This section searches 12 crystals that contain oxygen for a crystal with a minimum direct gap of 1.496 eV, to within 0.090 eV. Each candidate in turn is calculated in GPAW 26.7.0 with PBE.

Values of the formation energy, known from earlier calculations, are available for all candidates and are gathered below.

| candidate | structure | formation energy (eV/atom) |
|---|---|---|
| SrHf2SnO6 | Amm2 | -2.871 |
| Sc2SnPbO6 | R-3 | -2.360 |
| KHf2BiO6 | Pmm2 | -2.624 |
| Ca6SiGeO2 | Imm2 | -1.504 |
| HfTi2Ge3O9 | P4/mmm | -1.985 |
| SiO2 | R32 | -2.671 |
| Ta3VO10 | Pmm2 | -2.559 |
| NaLaTi2O6 | P4/mmm | -3.015 |
| BaSrHfSnO6 | F-43m | -2.750 |
| Ti2GePbO6 | I4mm | -2.254 |
| Ba2Hf3PbO9 | P4/mmm | -3.029 |
| NbAsO5 | P4/nmm | -1.894 |

Previous results for crystals that contain oxygen indicate that a higher formation energy mostly comes with a smaller minimum direct gap. Candidates are chosen with this in mind. Calculated first, Ca6SiGeO2 has a minimum direct gap of 0.178 eV. This is too low, so a crystal with a lower formation energy comes next: HfTi2Ge3O9, with -1.985 eV/atom. It gives 1.508 eV. The crystal sought is therefore this one, found within the tolerance of the target after two runs.